### Search for the biaxial strain in the (001) plane that gives Si3Ge2Sn (Imm2) the wanted minimum direct gap

Using GPAW 26.7.0 with r2SCAN, a series of runs for Si3Ge2Sn (Imm2) was made to locate the biaxial strain in the (001) plane that gives a minimum direct gap of 0.333 eV to within 0.007 eV. Runs are restricted to -2.4, -1.2, 0, +1.2 and +2.4 %.

At +2.4 %, the initial value is 0.235 eV. Here the opening run sat at a limit of the range and came out too low. The search therefore turns to the remaining side, where 0 % gives 0.314 eV. Moving in the same direction but further, to -1.2 %, yields 0.351 eV. No available setting meets the target. Between the neighbouring settings -1.2 % and 0 % the results bracket 0.333 eV, but both lie outside the tolerance. Linear interpolation gives about -0.6 % for the target, and the closest result is that of -1.2 %, at 0.351 eV.

For reference, the runs discussed above are summarized below in chronological order.

| strain (%) | minimum direct gap (eV) |
|---|---|
| 2.4 | 0.235 |
| 0 | 0.314 |
| -1.2 | 0.351 |